**Which pressure puts the density of WS3 (P4/nmm) where I want it**

Using PBE+D3(BJ) in GPAW, I vary the pressure until the density of WS3 (P4/nmm) is 4.190 g/cm³ to within 0.010 g/cm³. For this, I am restricted to runs at 0, 0.5, 1 and 2 GPa.

First setting tried: 1 GPa. Result: 4.261 g/cm³. Result is too high. From physics, pressure raises the density. Next I ran 0 GPa, and it gave 4.095 g/cm³.

By a straight line through the last two results, the target lies at about 0.57 GPa. I ran the nearest setting, 0.5 GPa, and got 4.187 g/cm³. Good enough: the result is within tolerance, and I made three runs in total.